**Al2SeS (P-6m2): the biaxial strain in the (0001) plane required for a specified density**

The aim was to find the biaxial strain in the (0001) plane at which the density of Al2SeS (P-6m2) reached 2.935 g/cm³ within 0.009 g/cm³. This was determined from PBE+D3(BJ) calculations in VASP. The grid of settings comprised 0, +1.5, +3 and +4.5 % only.

The first run, at 0 %, gave 2.994 g/cm³. The run so far had given a value that was too high. The next setting, +1.5 %, was taken on the side indicated because stretching a crystal usually lowers its density. It yielded 2.930 g/cm³. The value was within the tolerance, and the search was complete after two runs.